Search over strain along [001] under uniaxial stress for a target volume per atom of VGaTe4 (P2/m)

Runs with PBE+D3(BJ) in the unnamed code were carried out on VGaTe4 (P2/m) to find the strain along [001] under uniaxial stress that gives a volume per atom of 25.553 Å³, within 0.005 Å³. Runs are possible at -1.5, -1, -0.5 and 0 % and at no other settings.

A first run was made at -1.5 %, giving 25.479 Å³.
The value obtained so far is too low. Since stretching a crystal usually gives it more volume, the next run is made with -1 %, which gives 25.515 Å³.
A straight line through the last two runs reaches the target at about -0.47 %. The nearest available setting, -0.5 %, was run next and gave 25.551 Å³.
The value is accepted, since it falls within the tolerance of the target. The search ends after three runs.